The maximum zone-centre phonon frequency without LO shift of crystals of space group Imma that contain oxygen: a targeted screening

This search looks among 9 crystals of space group Imma that contain oxygen for one whose maximum zone-centre phonon frequency without LO shift is 542 cm⁻¹ within 6 cm⁻¹, calculating candidates one by one with SevenNet-l3i5 in SevenNet 0.13.0. The table below gives the bulk modulus of each candidate, taken from earlier calculations.

```
candidate  bulk modulus (GPa)
AlInCdO4               147.09
MgZnSnO4               139.45
Al2CuS2O2              101.15
RbTeSeO6               102.28
CsTeSeO6               101.28
CdAl2O4                186.58
LaYHf2O7               166.52
BaYO3                   93.97
GaBiO3                 148.84
```

Previous results for crystals of space group Imma that contain oxygen suggest that their maximum zone-centre phonon frequency without LO shift mostly rises with the bulk modulus, being higher where the bulk modulus is higher. This relation guided which candidates were tried.

For the first candidate, GaBiO3, the calculation gives 631 cm⁻¹.

The result is above the target, so RbTeSeO6, with a lower bulk modulus of 102.28 GPa, is calculated next and gives 544 cm⁻¹.

This crystal therefore meets the target of 542 cm⁻¹, which completes the search after two runs.